This search determines the strain along [010] under uniaxial stress that brings the density of La3Al3N2O6 (Cm) to 5.012 g/cm³, within 0.006 g/cm³. Calculations use PBEsol and are performed in VASP. Runs are available only at the following settings: -3, -1.5, 0, +1.5 and +3 %.

Starting at 0 %, the result is 4.948 g/cm³.

As stretching a crystal usually lowers its density, a value that is too low indicates on which side to continue. The next run uses -3 % and yields 5.015 g/cm³.

The search is terminated: the tolerance is satisfied after two runs.